Finding a crystal of the desired refractive index among crystals that contain silicon

The question was which of 9 crystals that contain silicon had a refractive index of 1.86, within 0.02. The refractive index was calculated with r2SCAN in the unnamed plane-wave code, one candidate at a time. Values of the minimum direct gap, known for each candidate from earlier work, are given in the table below.

\begin{tabular}{lrr}
\hline
candidate & structure & minimum direct gap (eV) \\
\hline
Sc2Si2O7 & P2\_1/m & 5.140 \\
SiGeO4 & Cmmm & 4.058 \\
SnSiO4 & Cmmm & 3.023 \\
SiO2 & P3\_121 & 6.887 \\
LiGaSiSe4 & I-4 & 3.215 \\
La2CdSiO6 & R-3 & 4.785 \\
CaLa2SiO6 & R-3 & 4.780 \\
Cd2SiGeO6 & R3 & 2.840 \\
SiSe2 & C222\_1 & 2.314 \\
\hline
\end{tabular}

Earlier results for crystals that contain silicon had shown that those with a larger minimum direct gap mostly had a lower refractive index, and this guided the choice. The search began with SiO2, which gave 1.54. This was too low, so a crystal with a smaller minimum direct gap was taken next: Sc2Si2O7, whose minimum direct gap was 5.140 eV. It gave 1.87. This crystal matched the target, and the search was complete after two runs.